The volume per atom of 9 crystals of two elements is calculated one by one with PET-MAD-S 1.6 in UPET 0.3.1 until one comes to 12.9 Å³ within 0.7 Å³. The mean atomic mass is already known for each candidate:

\begin{tabular}{lr}
\hline
candidate & mean atomic mass (u) \\
\hline
Ge3Sn (P3m1) & 84 \\
BiSb (P2/c) & 165 \\
NbGa2 (P6/mmm) & 77 \\
IrRu5 (P-6m2) & 116 \\
ZrH (P4\_2/mmc) & 46 \\
W3Mo2 (Fmmm) & 149 \\
HgSe (zinc blende) & 140 \\
Ge3Sb5 (P4mm) & 103 \\
MoN (P6\_3mc) & 55 \\
\hline
\end{tabular}

Among crystals of two elements, a higher mean atomic mass has mostly gone with a larger volume per atom in earlier results. The choice of the next candidate relies on this, within crystals of two elements only. A first calculation for IrRu5 yields 13.7 Å³. This is too high, so a crystal with a lower mean atomic mass is next: Ge3Sb5, with 103 u. It gives 28.3 Å³. Contrary to the rule of thumb, Ge3Sb5 moves the result away from the target, which shows that the mean atomic mass is not the only factor. The search continues. The next candidate, ZrH, has a lower mean atomic mass of 46 u and gives 13.2 Å³. The search stops here, since this crystal meets the target. Total: three runs.